Searching crystals of two elements for a target transverse speed of sound

Calculations with PBE in CP2K, made for one candidate at a time, are to find which of 10 crystals of two elements has a transverse speed of sound of 3.978 km/s, within 0.100 km/s. The following table gives the known mean atomic mass of every candidate.

\begin{tabular}{lrr}
\hline
candidate & structure & mean atomic mass (u) \\
\hline
SiSn & wurtzite & 73 \\
ScZr3 & Cu3Au type & 80 \\
NbZn3 & Cu3Au type & 72 \\
HfB2 & P6/mmm & 67 \\
Rh3Ru & Cu3Au type & 102 \\
InBi & wurtzite & 162 \\
GeSe & rock salt & 76 \\
HfC & NiAs type & 95 \\
RbI & CsCl type & 106 \\
YAl2 & cubic Laves & 48 \\
\hline
\end{tabular}

For crystals of two elements, previous results indicate that the transverse speed of sound is mostly lower where the mean atomic mass is higher. The search uses this to select candidates.

For SiSn, the first candidate, the calculated transverse speed of sound is 2.978 km/s. Since the value is too low, YAl2 is chosen next for its lower mean atomic mass of 48 u. It yields 3.988 km/s. This crystal is therefore the one sought, and the search ends.